The aim of this search is to find the pressure at which the density of Al2Ga2AsP3 (Pm) reaches 3.472 g/cm³, within 0.004 g/cm³. Each setting is checked by a calculation with PBE in GPAW. Runs are possible only at the following settings: 0, 0.5, 1, 1.5 and 2 GPa.

At 1 GPa, the starting point, the result is 3.492 g/cm³. The latest result is too high. The next setting is taken from the side indicated by the fact that pressure raises the density, so the search proceeds to 0 GPa, where the value is 3.448 g/cm³. Drawing a straight line through the two most recent results puts the target near 0.55 GPa, so the next run uses the closest available setting, 0.5 GPa, and obtains 3.470 g/cm³. The result is within the tolerance, so the workflow accepts it and stops the search.